Which of 10 films that contain sodium has an ionisation energy of 5.26 eV, within 0.10 eV? To answer this, we calculate the ionisation energy with HSE06@PBE in GPAW, one candidate at a time. These calculations start from structures that had been relaxed with PBEsol, not with the method used for the values themselves. Earlier calculations already give the band gap of each candidate, as listed in the table below.

\begin{tabular}{lrrr}
\hline
candidate & crystal structure & film & band gap (eV) \\
\hline
NaGaTe2(101) & I4/mcm & 15.5 Å & 1.221 \\
BaNaP(10-10) & P-62m & 13.6 Å & 1.192 \\
NaLiSb2Se4(010) & Cm & 11.5 Å & 0.912 \\
K3Na2Bi5S10(11-20) & – & 10 Å, Na at the surface & 1.732 \\
NaClO3(001) & P2\_1/m & 18.7 Å & 6.783 \\
NaBiS2(010) & Fdd2 & 11.6 Å & 1.341 \\
Na3PS4(001) & I-43m & 17.3 Å & 3.452 \\
NaZnF3(001) & Pnma & 5.4 Å & 6.291 \\
Na2LiH3S3(100) & – & 11 Å, Li at the surface & 4.215 \\
NaLaCd4P4(100) & P2/m & 14.0 Å & 1.629 \\
\hline
\end{tabular}

Earlier results for films that contain sodium show that those with a larger band gap mostly have a higher ionisation energy, and this guides the choice of candidates. First we calculate BaNaP(10-10) and obtain 2.81 eV. Below the target: a larger band gap is needed, and Na2LiH3S3(100), at 4.215 eV, gives 6.50 eV. A linear estimate from the two most recent results suggests a band gap of roughly 3.199 eV. The closest candidate left is Na3PS4(001), at 3.452 eV, which yields 6.44 eV. This is above the target. A smaller band gap should help. K3Na2Bi5S10(11-20) has a band gap of 1.732 eV, and its result is 5.21 eV. This crystal therefore meets the target, and the search stops after four runs.